### Which biaxial strain in the (0001) plane brings GaSe (P6_3/mmc) to the wanted volume per atom

The question was at which biaxial strain in the (0001) plane the volume per atom of GaSe (P6_3/mmc) reaches 24.00 Å³, within 0.06 Å³. I answered it with PET-MAD-S 1.6+D3(BJ) calculations in UPET. The setup allows runs at -2.25, -1.5, -0.75 and 0 %, but not at any other setting.

Starting at -2.25 %, the calculation gave 23.55 Å³. With the current value too low, and given that stretching a crystal usually gives it more volume, the sensible next step was -1.5 %. It produced 23.84 Å³.

A straight line through the last two runs reaches the target at about -1.09 %. The nearest setting available is -0.75 %, which gave 24.13 Å³. Neither of the adjacent settings -1.5 % and -0.75 % gets within the tolerance, although 24.00 Å³ lies between what they give. The best of them is -0.75 %, with 24.13 Å³. By linear interpolation the target would be reached at about -1.09 %, which is not one of the available settings.